Using rSCAN in GPAW, we searched for the strain along [0001] under uniaxial stress at which the volume per atom of GaBP2 (R3m) equalled 16.11 Å³ within 0.01 Å³. Runs could be carried out only at -1, -0.5, 0, +0.5 and +1 %, so the search was restricted to these settings.

Starting at 0 %, we found 16.02 Å³. The result so far was too low. Since stretching a crystal usually gives it more volume, the next run used +1 %, which gave 16.11 Å³. This was within the tolerance of the target, and the search ended after two runs.